## The Grüneisen parameter of crystals of space group P3m1 and the selection of a candidate

To find which of 9 crystals of space group P3m1 reaches a Grüneisen parameter of 0.66 within 0.02, the candidates are calculated one by one with PBEsol in Quantum ESPRESSO. From earlier calculations, the Debye temperature is available for every candidate. These values appear in the table that follows.

```
candidate,elastic Debye temperature (K)
Al2InN3,606.87
ScAl2N3,628.74
InAlN2,527.86
ScGaN2,506.36
GaAlN2,725.58
CdHgS2,185.32
ScInN2,407.66
Mg2HgS3,237.60
ZnCdSe2,214.99
```

The choice of the next candidate draws on earlier results for crystals of space group P3m1: there, a higher Debye temperature mostly accompanies a larger Grüneisen parameter. A first calculation for GaAlN2 yields 0.78. Too high a result points to a lower Debye temperature, and Al2InN3, at 606.87 K, is calculated next, yielding 0.76. The result is too high, so the next candidate should have a lower Debye temperature: InAlN2, at 527.86 K, which gives 0.77. Moving away from the target, the result for InAlN2 runs against the rule of thumb, and Debye temperature evidently is not all that counts. The search goes on. Next comes ScGaN2, chosen for its lower Debye temperature of 506.36 K because the last result was too high, and it yields 0.67. Since the result is close enough to the target of 0.66, this is the crystal sought, found after four runs.